The task: among 12 crystals of space group P4/mmm that contain cobalt, find one with an orbital moment of the most magnetic element of 0.0537 μB, give or take 0.0030 μB. Each candidate is calculated separately with PBEsol, using VASP.

Here is the maximum atomic spin moment of each candidate, taken from earlier calculations.

```
candidate   max. spin moment of an atom (μB)
Mn4Co3Pd                                3.38
Co2NiPt                                 1.78
Co2NiAg                                 1.73
GaFe3Co4                                2.75
CoNiPt4                                 1.95
Mn2AlCo4Ge                              2.80
Mn4Co3Pt                                3.29
Mn4Al5Co                                2.23
Mn4FeCo3                                2.71
Fe2CoNi4Pd                              2.85
FeCo2Pd                                 2.77
Mn3GaCo4                                2.83
```

For crystals of space group P4/mmm that contain cobalt, earlier results show the maximum atomic spin moment and the orbital moment of the most magnetic element mostly moving in opposite directions, so a larger maximum atomic spin moment suggests a lower orbital moment of the most magnetic element. That guides our choice.

First up is Mn4Co3Pd, with a result of 0.0106 μB.

Being below the target, the result points to a smaller maximum atomic spin moment. For Mn4FeCo3 (maximum atomic spin moment 2.71 μB), the calculation gave 0.0147 μB.

Since the result is too low, CoNiPt4 comes next. Its maximum atomic spin moment of 1.95 μB is smaller. The calculation gives 0.0555 μB.

That matches the target of 0.0537 μB, so the search ends with this crystal.